Task: find which of 9 films that contain zinc has a work function of 5.4 eV within 0.1 eV, calculating the work function with PBE in the unnamed code for one candidate at a time.

Each candidate's mean nearest-neighbour distance, taken from earlier calculations, is listed below.

| candidate | crystal structure | film | mean nearest-neighbour distance (Å) |
|---|---|---|---|
| ZnAgPt2(110) | P4/mmm | 6.1 Å | 2.6712 |
| Mg2ZnAg(110) | Heusler | 9.4 Å | 2.8680 |
| MnZnPd4(010) | P2_1/m | 6.2 Å | 2.5823 |
| Hf4ZnCuPt2(110) | – | 9 Å, Zn at the surface | 2.7876 |
| Zn2InTe3(001) | – | 9 Å, Zn at the surface | 2.8568 |
| Mg3ZnIn2(010) | P-62m | 19.9 Å | 3.0020 |
| MnZn2CdO4(110) | – | 9 Å, Mn at the surface | 2.1521 |
| MgZn2CdO4(010) | Amm2 | 12.0 Å | 1.9600 |
| ZnSiSb2(11-20) | R3m | 6.4 Å | 2.5774 |

In earlier results for films that contain zinc, mean nearest-neighbour distances and work functions mostly move in opposite directions, a larger mean nearest-neighbour distance going with a smaller work function. This guides the choice.

Hf4ZnCuPt2(110) comes first and yields 4.2 eV. The result is too low. MgZn2CdO4(010), with the smaller mean nearest-neighbour distance of 1.9600 Å, follows and gives 5.4 eV. So this crystal is the one sought.